Pressure and the volume per atom of TaB2 (P6/mmm)

This section determines, by PBEsol calculations in the unnamed code, the pressure for which the volume per atom of TaB2 (P6/mmm) is 8.97 Å³, within 0.01 Å³. Runs are restricted to the settings 0, 2, 4 and 8 GPa.

At 0 GPa, the first run yields 9.03 Å³. At this stage the result was too high. It is known that pressure lowers the volume per atom. Accordingly, the search moved to 4 GPa, where the calculated value was 8.92 Å³. Drawing a straight line through the two latest results gives about 2.2 GPa for the target. The run is made at 2 GPa, the nearest available setting, and yields 8.97 Å³. As this is within the tolerance of the target value, no further runs were made. The search required three runs.